At which share of Ge replaced by Si does the formation energy of Ge2SnN4 (Pm) come to 0.02 eV/atom, give or take 0.03 eV/atom? We answer this with PBEsol runs in the unnamed plane-wave code. The available settings are limited to 0, 25, 50, 75 and 100 %, and the answer must be sought among these.

First run at 75 %: −0.43 eV/atom. That falls short, but one run isn't enough to pick a direction. At 100 % we get −0.58 eV/atom. The last step went the wrong way, so next is 50 %, on the other side. It gives −0.29 eV/atom.

The last step went the right way but not far enough, so we went on to 25 %. It gives −0.10 eV/atom. Drawing a straight line through the last two points puts the target near 9 %. So next is 0 %: 0.04 eV/atom. This falls within the tolerance of the target, and the search ends after five runs.